At which strain along [110] under uniaxial stress does LaAlO3 (cubic perovskite) reach a transverse strain of −0.5 %, within 0.1 %? We answer that by running r2SCAN+D3(BJ) calculations in the unnamed plane-wave code. We can only run it at -3, -1.5, +1.5 and +3 %, so those are the settings to pick from.

Starting at −1.5 %, we get 0.3 %. We know that a crystal that is stretched in one direction usually shrinks across it. With the current value too high, the sensible next step is +1.5 %, and that gives −0.3 %. If you draw a straight line through the last two points, it reaches the target near +2.5 %. So we go to +3 %, the closest available, and get −0.6 %. So we're within the tolerance, and that ends the search.